For ZnH2O2 (single layer), the biaxial strain in its plane was sought at which the minimum optical phonon frequency equalled 206.48 cm⁻¹ to within 1.00 cm⁻¹. All runs used PBE+D3 in SIESTA. No runs could be made outside the settings 0, +0.5, +1 and +2 %.

At 0 %, the initial run yielded 228.01 cm⁻¹.

The initial setting was at one end of the range, and the result was too high. All remaining candidates lay on one side of it. The next run used +1 % and gave 206.64 cm⁻¹.

The tolerance was met, and the search ended here.